For Al2Ga (I4/mmm), we look for the pressure that brings the lattice parameter a to 2.83 Å, allowing a tolerance of 0.01 Å. Each run is a PBE calculation in SIESTA. We are restricted here to a fixed set of settings, namely 0, 2.5, 5 and 7.5 GPa.

At 0 GPa, the first calculation yields 2.92 Å.

We know that pressure usually shortens the lattice parameters. With the current value too high, this points to 2.5 GPa as the next setting, and the run there gives 2.88 Å.

A straight line through the last two runs reaches the target at about 5.6 GPa. The nearest setting available is 5 GPa, which gives 2.86 Å.

If we draw a straight line through the last two results, it meets the target near 8.7 GPa. We therefore run at 7.5 GPa, the closest available setting, and obtain 2.83 Å.

This is within the tolerance, so the search ends here.

Let us collect the runs from this section in one table, keeping the order in which they were done.

```
pressure (GPa)  a (Å)
0                2.92
2.5              2.88
5                2.86
7.5              2.83
```